The target is a Fermi velocity of 2.824 ×10⁵ m/s ± 0.010 ×10⁵ m/s for NbAlCoRu (P4mm). The strain along [001] under uniaxial stress is varied and each setting is evaluated with PBEsol in VASP. Calculations are available only at the following settings: -1, 0, +1 and +2 %.

Starting at +2 %, the calculation returns 2.714 ×10⁵ m/s. With the first result, obtained at the end of the range, lying below the target, the remaining candidates all lie on one side. 0 % follows and yields 2.923 ×10⁵ m/s. Taking the last two results as linear gives about +0.9 % for the target. The nearest available setting is +1 %, with 2.827 ×10⁵ m/s. This meets the target of 2.824 ×10⁵ m/s within tolerance, and the search stops.